### Band gap of BaO2 (I4/mmm) as a function of strain along [001] under uniaxial stress

A target band gap of 2.04 eV, with a tolerance of 0.01 eV, is set for BaO2 (I4/mmm). The required strain along [001] under uniaxial stress is located by calculations with PBEsol in SIESTA 5.4.2. Runs are restricted to -3, -2, -1 and 0 %.

A first run is made at 0 % and gives 2.12 eV.

The first run was made at one end of the available settings, and its value was too high. Only settings on one side remain, so −1 % was run next. It gave 2.08 eV.

A straight line through the last two runs reaches the target at about −2.0 %. The nearest available setting, −2 %, gives 2.04 eV.

The target of 2.04 eV is thereby met within the tolerance. No further runs are needed.

All runs described above are listed below in the order in which they were made.

| strain (%) | band gap (eV) |
|---|---|
| 0 | 2.12 |
| −1 | 2.08 |
| −2 | 2.04 |